For BaMoO4 (I4_1/a), which pressure brings the volume per atom to 15.12 Å³? We accept a result within 0.09 Å³. Calculations are done with LDA, using GPAW. The available settings are 0, 3, 6 and 12 GPa. No other values can be run.

At 0 GPa, the first run gives 15.70 Å³. The value so far is too high. Since pressure lowers the volume per atom, the next setting is 3 GPa. It gives 15.11 Å³. The tolerance is met, and no further run is needed.